**A crystal among films that contain barium with the target band gap**

My goal was to find, among 10 films that contain barium, one whose band gap comes to 3.56 eV within 0.10 eV. I ran PBEsol calculations in VASP for one candidate at a time.

For each candidate, the mean nearest-neighbour distance is known from calculations done before:

| candidate | crystal structure | film | mean nearest-neighbour distance (Å) |
|---|---|---|---|
| BaS(11-20) | NiAs type | 4.4 Å | 2.95 |
| BaSn(001) | Cmcm | 9.5 Å | 3.25 |
| BaSi(100) | Cmcm | 5.0 Å | 2.77 |
| BaCd2Sb2(10-11) | – | 7 Å, Ba at the surface | 2.92 |
| BaMgC2O6(11-20) | R-3m | 10.1 Å | 1.50 |
| Ba2Si3Ge(010) | Imm2 | 4.7 Å | 2.65 |
| BaZn2As2(101) | I4/mmm | 3.9 Å | 2.58 |
| BaSrHf2O6(100) | I-42m | 8.7 Å | 2.12 |
| Ba2Bi(100) | I4/mmm | 5.2 Å | 3.47 |
| BaZrS3(100) | Pnma | 7.1 Å | 2.55 |

From what we already know about films that contain barium, a smaller band gap usually comes with a larger mean nearest-neighbour distance. That guided the next pick. For BaMgC2O6(11-20), my first calculation, I got 3.78 eV. That was too high. I tried BaSrHf2O6(100) next, with a mean nearest-neighbour distance of 2.12 Å, which is larger, and found 3.56 eV. So this one fits, and I did not need to look further.